For C (P6_3/mmc), we want a mean nearest-neighbour distance of 1.5297 Å (within 0.0005 Å) and ask which pressure gives it. Calculations with PET-MAD-S 1.6+D3(BJ) in UPET 0.3.1 were used to find out. Our choice was restricted to the settings we could actually run, which were 0, 2, 4, 6 and 8 GPa.

The run at 0 GPa comes out at 1.5342 Å.

Our current value is too high. From physics we expect that pressure usually brings the atoms closer together. Following that, we chose 4 GPa, and it gave 1.5294 Å. This is close enough to 1.5297 Å, and we are done after two runs.